For RhRu (C2), the pressure is sought at which the change in volume per atom equals -1.350 % to within 0.200 %. The calculations use r2SCAN in VASP. Calculations are possible at 4, 8, 12 and 16 GPa and at no other settings.

The search begins at 12 GPa, with a result of -3.457 %. The value is too low, but a single run does not indicate the direction. A second run at 8 GPa gives -2.381 %. The last two runs, joined by a straight line, point to about 4.2 GPa. At 4 GPa, the nearest setting available, the result is -1.233 %. This is within the tolerance, and the search ends here.